Calculations with PET-OMat-S, performed in UPET, are used to find the biaxial strain in the (100) plane at which NiPt3Si2Ge2 (Pm) has a mean nearest-neighbour distance of 2.439 Å, allowing a deviation of 0.001 Å. Calculations are available only at the settings 0, +1, +2 and +3 %.

A first calculation at 0 % gives a value of 2.427 Å. It is established that stretching a crystal usually moves its atoms apart. Since the value so far is too low, the search moved to +1 %, where the calculation gave 2.433 Å. A straight line through the last two runs reaches the target at about +2.0 %. The nearest available setting is +2 %, which gives 2.438 Å. This meets the target of 2.439 Å within the tolerance, and the search concludes after three runs.